# Searching crystals of space group R3m that contain oxygen for a target minimum direct gap

Among 10 crystals of space group R3m that contain oxygen, we look for one with a minimum direct gap of 1.92 eV ± 0.10 eV. Candidates are calculated one by one with HSE03 in VASP. Structure relaxation had been done beforehand with PBEsol. The following table gives the mean atomic mass, already known, for each candidate.

```
candidate,mean atomic mass (u)
MgTiO3,24
Zn2Ga2CdO6,44
SrTiO3,37
KHO,19
InGaZnO4,45
CaTiO3,27
NaHO,13
PbTiO3,61
GaInCdO4,52
Zn2In2CdO6,52
```

The choice follows a trend from earlier results for crystals of space group R3m that contain oxygen: where the mean atomic mass is higher, the minimum direct gap is mostly smaller.

SrTiO3 is calculated first and gives 3.46 eV. This is too high, so the next candidate has a higher mean atomic mass: GaInCdO4, at 52 u. It gives 1.99 eV. The result meets the target, so this crystal ends the search.